At which biaxial strain in the (001) plane does the strain normal to the plane of TiFe2Sn (Heusler) come to −0.3 %, within 0.1 %? I settle this with PBE calculations in VASP. My calculations are restricted to the settings -1, -0.5, +0.5 and +1 %, so I cannot evaluate any value in between.

At −1 %, the first calculation yields 0.7 %. The result so far is too high. Since a crystal that is stretched in a plane usually gets thinner across it, I move to +0.5 %, which gives −0.3 %. With this the target is met, and I close the search after two runs.